Finding the strain along [1-100] under uniaxial stress that gives AsI3 (R-3) a chosen density

At which strain along [1-100] under uniaxial stress does the density of AsI3 (R-3) reach 4.97 g/cm³, within 0.01 g/cm³? Calculations with r2SCAN+D3(BJ) in GPAW answer this. Calculations are available only at the following settings: -1.6, -0.8, 0, +0.8 and +1.6 %.

The search begins at 0 %, where the result is 4.94 g/cm³. The value so far is too low. Since stretching a crystal usually lowers its density, the next setting should lie on the side this indicates, so we try -1.6 %. It gives 5.00 g/cm³. If we draw a straight line through the last two results, it meets the target near -0.80 %. We run at -0.8 %, the closest setting available, and obtain 4.97 g/cm³. The search therefore ends after three runs, since the result is within the tolerance.